### Which biaxial strain in the (001) plane gives MgZnO2 (P4/mmm) the band gap I want

The question here is which biaxial strain in the (001) plane gives MgZnO2 (P4/mmm) a band gap of 3.336 eV, within 0.020 eV. I calculated it with HSE06@PBE in GPAW. Structure relaxation was done earlier with PBEsol, and I kept those structures here. I have -1.2, 0, +1.2 and +2.4 % to choose from when setting up runs, and nothing in between.

At −1.2 % the result is 3.659 eV. The next run uses +1.2 % and gives 3.343 eV. I chose it because the first run, made at the extreme setting, gave a result that was too high, so only settings on one side were left. This lies within the tolerance, which ends the search after two runs.